The task is to find the pressure at which TiO2 (P6_3/mmc) has a minimum direct gap of 3.539 eV, within 0.020 eV. The runs use PBEsol in VASP. Results can be obtained for 0, 2, 4, 6 and 8 GPa, and for no other settings.

To begin, 0 GPa is tried, giving 3.301 eV. Result of the first run: too low, at an extreme setting. That leaves the settings on one side only. Next: 4 GPa, which gives 3.466 eV.

A straight line through the last two runs reaches the target at about 5.8 GPa. The nearest available setting is 6 GPa, which gives 3.541 eV. This is within the tolerance, so the search ends here.